Which of the crystals of three elements has the wanted basal-plane phonon-limited resistivity at 300 K

Task: among 11 crystals of three elements, identify one whose basal-plane phonon-limited resistivity at 300 K is 38.9 μΩ cm to within 2.0 μΩ cm. The basal-plane phonon-limited resistivity at 300 K is obtained with r2SCAN calculations in the unnamed plane-wave code, one crystal at a time.

The following table lists the Drude plasma energy for each candidate, taken from earlier calculations.

| candidate | structure | Drude plasma energy (eV) |
|---|---|---|
| Zr3C2N | P-3m1 | 5.173 |
| WMoGe | R3m | 3.905 |
| Al3Ni2Pt | P4/mmm | 6.769 |
| PtTeSe | P3m1 | 2.473 |
| TaW2C3 | P-6m2 | 4.056 |
| NiPtGe | P4/nmm | 3.556 |
| Ta2GaC | R3m | 5.122 |
| ZrCo2Si2 | I4/mmm | 4.442 |
| Y3Zn2Au | P4/mmm | 3.798 |
| Y3Mg2Al | P-3m1 | 3.162 |
| Zr2AlSb3 | P-4m2 | 3.757 |

We are guided by earlier results for crystals of three elements: where the Drude plasma energy is higher, the basal-plane phonon-limited resistivity at 300 K is mostly lower.

Candidate 1 is TaW2C3, with a basal-plane phonon-limited resistivity at 300 K of 20.4 μΩ cm.

The result is too low, so a crystal with a lower Drude plasma energy comes next: PtTeSe, with a Drude plasma energy of 2.473 eV. It gives 49.7 μΩ cm.

Linearly, the target corresponds to a Drude plasma energy of about 3.056 eV. Among the remaining crystals, Y3Mg2Al, with 3.162 eV, is nearest. It gives 40.1 μΩ cm.

This is the crystal we were looking for, so the search ends here.